We search for the biaxial strain in the (110) plane that brings the mean nearest-neighbour distance of Ba2ZrSnO6 (P4/mmm) to 2.2625 Å ± 0.0010 Å, using rigid-ion Morse in LAMMPS. Only 0, +1.2, +2.4 and +3.6 % can be used as settings for the runs.

The search begins at 0 %, with a result of 2.2403 Å.

The search moves to +2.4 %, because the value is too low and stretching a crystal usually moves its atoms apart. The result there is 2.2551 Å.

A straight line through the last two runs reaches the target at about +3.6 %. The nearest available setting is +3.6 %, which gives 2.2629 Å.

The tolerance is met, and the search concludes.